I want to find the strain along [100] under uniaxial stress at which the transverse strain of Al2CoCu (P4/mmm) reaches -0.6 %, within 0.1 %, using PBE calculations in VASP 6.6.1. My runs have to be done at one of -1.5, -0.75, +0.75 and +1.5 %.

First setting tried: -1.5 %. Result: 0.6 %.

Result is too high. From physics, a crystal that is stretched in one direction usually shrinks across it. Next I ran +0.75 %, and it gave -0.3 %.

The linear estimate from the last two runs is about +1.50 %. I used +1.5 %, the closest setting, and got -0.6 %.

That matches -0.6 % within tolerance. Done.